# Search over biaxial strain in the (11-20) plane for a target mean nearest-neighbour distance in KAlSiO4 (P6_3)

Goal: find the biaxial strain in the (11-20) plane at which the mean nearest-neighbour distance of KAlSiO4 (P6_3) reaches 1.8194 Å, within 0.0010 Å. We run PET-OMAD-S calculations in UPET. The setup allows runs at -3, -2, -1 and 0 % and at no other settings.

We start at −1 % and get 1.8240 Å.

We know that stretching a crystal usually moves its atoms apart. With the value too high, the next setting is −2 %, and it returns 1.8169 Å.

The available settings offer no match. −2 % and −1 % are neighbours whose results enclose 1.8194 Å, and both miss it by more than the tolerance. The nearest is −2 %, which gives 1.8169 Å, and a straight line between the results crosses the target near −1.6 %.